This section determines which pressure brings the minimum direct gap of Ti2CO2 (I-4m2) to 0.561 eV within 0.020 eV, using PBEsol in VASP. Calculations are available only at 0, 3, 6, 9 and 12 GPa.

The first run, at 0 GPa, gives 0.861 eV. A value that is too high at the extreme setting of the range leaves only one direction open. The search continued with 6 GPa and obtained 0.635 eV. From a linear estimate through the last two points, the target lies at about 8.0 GPa. The next run therefore uses 9 GPa and gives 0.573 eV. This lies within the tolerance, and the search ends after three runs.